# Finding a crystal with the right band gap among crystals of three elements

Among 13 crystals of three elements, which one has a band gap of 4.591 eV, within 0.100 eV? We calculate the band gap one candidate at a time with vdW-DF2 in SIESTA. All crystal structures had been relaxed with PBEsol before these calculations were run. To guide the choice, this is the mean atomic mass of every candidate, already known:

```
candidate,mean atomic mass (u)
AlInAs2 (P-4m2),72.91
SiSn3O8 (R-3),42.68
NiPtSi2 (P4mm),77.49
Ga2TeS2 (I4_1md),66.23
Mg2ScTa (Pmm2),68.63
HfTiO4 (P-42_1m),48.39
HfGeO4 (Pmn2_1),52.52
RuW3N4 (P3m1),88.58
Lu2Ti2O7 (Fd-3m),50.70
Ba3In2O6 (I4/mmm),67.06
LaAlGe (I4_1md),79.51
Si2GeO6 (C2),24.98
Si12Sn3C (P3m1),44.07
```

Among earlier results for crystals of three elements, those with a higher mean atomic mass mostly have a smaller band gap, so that is what guides the choice here.

First up is Ba3In2O6, which gives 0.981 eV. The value is too low. The next choice is therefore Si2GeO6, which has a lower mean atomic mass of 24.98 u, and its result is 4.627 eV. This is the one we wanted, and the search ends after two runs.